**Tuning the density of SiSnPbC (P3m1) by pressure**

For SiSnPbC (P3m1), we look for the pressure that gives a density of 7.59 g/cm³ within 0.04 g/cm³. The density is calculated with rev-vdW-DF2, using VASP. The available settings are 0, 2, 4 and 8 GPa. Values between them cannot be run.

The first setting tried is 0 GPa, which gives 7.50 g/cm³.

The next run uses 2 GPa and gives 7.70 g/cm³. This choice follows from two facts: the value so far is too low, and pressure raises the density.

No available setting meets the tolerance. The settings 0 GPa and 2 GPa are neighbours, and the target of 7.59 g/cm³ falls between their results. Of these, 0 GPa comes closest, with 7.50 g/cm³. Linear interpolation between them places the target at about 0.9 GPa.